Our question concerns MgCdS2 (P3m1): what thickness of a film with (11-20) faces brings its mean nearest-neighbour distance to 2.4209 Å, give or take 0.0002 Å? To find out, we run r2SCAN calculations in the unnamed code. The set of possible settings is fixed: runs can be made at 6.1, 8.1, 10.2 and 12.2 Å, but not at any other value.

Our first run is at 8.1 Å, and it comes out at 2.4215 Å. The value lies above the target. Since one run does not show the direction, we try 6.1 Å next, which gives 2.4209 Å. This meets the target of 2.4209 Å within the tolerance, and the search is complete.